# Search among crystals of space group P3m1 for a target density of states near the Fermi level

For 10 crystals of space group P3m1, the question is which one has a density of states near the Fermi level of 0.20 states/eV per atom within 0.01 states/eV per atom. Runs use rev-vdW-DF2 with VASP 6.6.1, one crystal at a time. The geometries were relaxed with PBE prior to these calculations.

For every candidate the mean atomic mass is available beforehand:

```
candidate  mean atomic mass (u)
HfTa2NbN4                    86
Si2Sn3C3                     56
WMoN2                        77
ZrTa2NbN4                    75
Si2Pb3C3                     89
Ta2NbVN4                     70
ZrTaCN                       75
PtSiSnC                      88
Si2Ge3C3                     39
Ge4SnC3                      56
```

Within crystals of space group P3m1, earlier data link a higher mean atomic mass with a higher density of states near the Fermi level in most cases. This guides the choice, and the rule is not applied beyond crystals of space group P3m1. First candidate: WMoN2, giving 0.35 states/eV per atom. Too high: the search moves to a lower mean atomic mass, choosing Si2Sn3C3 (56 u). The result is 0.25 states/eV per atom. The next candidate, Si2Ge3C3, has a lower mean atomic mass of 39 u and gives 0.20 states/eV per atom. The search stops here, since this crystal meets the target. Total: three runs.